Which of 14 crystals that contain tellurium reaches a band gap of 2.84 eV, within 0.10 eV? To answer this, I computed the band gap of one candidate at a time with PBE in GPAW. The structures used here had been relaxed with PBEsol in advance. The candidates and their known mean atomic masses are shown in the table below.

| candidate | structure | mean atomic mass (u) |
|---|---|---|
| TeO2 | P2_12_12_1 | 53.20 |
| GeSnSb4Te8 | Cm | 121.37 |
| Zn4Te3S | P-43m | 84.55 |
| Zn4TeSe2S | P3m1 | 72.39 |
| TeO2 | P4_12_12 | 53.20 |
| Ba2Ag2TeC | P-6m2 | 105.00 |
| MnPtTe2 | Pmma | 126.30 |
| Cd5HgTe4Se2 | P3m1 | 119.25 |
| SnPb3Te4 | P4/mmm | 156.34 |
| MgZn2CdTe4 | Pm | 97.23 |
| Sn2Sb2Te5 | P-1 | 124.33 |
| GaIn2FeTe6 | P-6m2 | 112.08 |
| Zn3Cd4Te6Se | Cm | 106.45 |
| ScGe2BiTe4Se | Cm | 109.84 |

I chose candidates using a trend seen in earlier results for crystals that contain tellurium: those with a higher mean atomic mass mostly have a smaller band gap.

My first calculation was for Cd5HgTe4Se2, giving 0.00 eV. With the result too low, I selected TeO2 (P4_12_12), which has a lower mean atomic mass of 53.20 u. It yielded 2.76 eV. This agrees with 2.84 eV within the tolerance, so no further candidates needed to be examined.